Among 10 crystals of space group C2, we look for a bulk modulus of 89.02 GPa, to within 4.00 GPa, running PBEsol in the unnamed code for one candidate after another. The volume per atom of each candidate is known from earlier calculations, as listed below.

```
candidate     volume per atom (Å³)
Cu2B2SeS3                   14.402
ZnHg2Te3                    28.424
Mg2Si2As3P                  22.610
Al2Cu2SeS3                  18.796
Si2Ge3SnN8                  11.280
Mg3Zn2HgO6                  12.611
ZnSi2SnO7                   11.324
Al2Ga4As3P3                 21.427
Al2GaAg3Se6                 24.129
ZnAu2SiSe2S2                21.624
```

Guiding the choice is a trend from earlier results for crystals of space group C2: those with a larger volume per atom mostly have a lower bulk modulus. First up: Si2Ge3SnN8, with a bulk modulus of 196.51 GPa. That is too high, so a crystal with a larger volume per atom is next: Al2GaAg3Se6, whose volume per atom is 24.129 Å³. It gives 61.48 GPa. From the last two results, a straight line points to a volume per atom near 21.508 Å³. Running Al2Ga4As3P3, at 21.427 Å³, gives 77.65 GPa. Drawing a straight line through the last two points suggests a volume per atom of roughly 19.527 Å³, so Al2Cu2SeS3 (18.796 Å³) is next. It gives 86.30 GPa. This crystal is the one sought, matching 89.02 GPa. The search ends after four runs.